## Finding the biaxial strain in the (001) plane at which NaPd3 (I4/mmm) reaches a chosen volume per atom

For NaPd3 (I4/mmm), the question is what biaxial strain in the (001) plane gives a volume per atom of 15.605 Å³, within 0.010 Å³. Runs at different settings were calculated in VASP with PBEsol. Calculations can only be carried out at the following settings: 0, +1, +2 and +3 %.

A first run is made at +1 %, and it gives 15.440 Å³. The current result is too low. From physics it is known that stretching a crystal usually gives it more volume. Following this, the next run used +3 % and gave 15.598 Å³. Since this lies within the tolerance, no further runs are needed.